The question is which pressure brings the density of AgW (CsCl type) to 15.11 g/cm³, with a tolerance of 0.02 g/cm³. It is answered with EAM calculations in LAMMPS. The available settings are limited to 0, 2, 4 and 8 GPa.

The search begins at 0 GPa, which gives 14.69 g/cm³. The value so far is too low. Since pressure raises the density, the next setting is 4 GPa, which gives 14.90 g/cm³. The last two runs define a straight line that meets the target at about 8.0 GPa. Running at the nearest available setting, 8 GPa, gives 15.10 g/cm³. This run is within the tolerance. No further settings are tried.